Calculations with PET-OMat-S in UPET were run one candidate at a time to find which of 10 crystals of space group Ama2 that contain tin gives a formation energy of −0.1289 eV/atom within 0.0200 eV/atom.

From earlier calculations, the mean nearest-neighbour distance was available for every candidate:

```
candidate,mean nearest-neighbour distance (Å)
Zn2GeSnAs4,2.49
Ti2NiSn,2.59
Ni2CuSn,2.56
Nb2VSn,2.65
BeCu2SnSe4,2.34
CdAg2SnSe4,2.61
Fe2NiSn,2.49
Cu2ZnSnS4,2.32
NiRe2Sn,2.58
Cu2AgSn,2.68
```

Previous results for crystals of space group Ama2 that contain tin had shown that a larger mean nearest-neighbour distance was mostly accompanied by a higher formation energy, and the next pick was based on this.

The initial candidate, Cu2AgSn, yielded a formation energy of 0.0464 eV/atom. Too high. The next candidate, NiRe2Sn, had a smaller mean nearest-neighbour distance (2.58 Å) and gave 0.2806 eV/atom. With NiRe2Sn, the value moved away from the target even though the mean nearest-neighbour distance suggested otherwise. The search continued with this in mind. Since the value exceeded the target, BeCu2SnSe4 was chosen for its smaller mean nearest-neighbour distance of 2.34 Å. The result was −0.3441 eV/atom. Since the value fell short of the target, Zn2GeSnAs4 was chosen for its larger mean nearest-neighbour distance of 2.49 Å. The result was −0.1401 eV/atom. This crystal matched the requirement, and the search ended after four runs.